# Tuning the volume per atom of Ge (diamond) through the share of Ge replaced by Si

This page records a search for the share of Ge replaced by Si that gives Ge (diamond) a volume per atom of 22.334 Å³, within 0.100 Å³. All runs were made with PBEsol in VASP 6.6.1. Only the settings 0, 12.5, 50, 87.5 and 100 % can be used for the runs.

A first run at 100 % gives 20.076 Å³. Too low a value was returned by the first run, made at an extreme setting. This left settings on a single side, of which 87.5 % was taken next. It gave 20.351 Å³. The last step went the right way but not far enough, so 50 % is tried next. It gives 21.243 Å³. The linear estimate from the last two runs is about 4 %. At 0 %, the closest setting available, 22.806 Å³ is obtained. About 15 % is obtained as a linear estimate from the last two runs. 12.5 % is the nearest setting available, and 22.380 Å³ is found there. With this, the target of 22.334 Å³ is met within the tolerance, and the search is ended.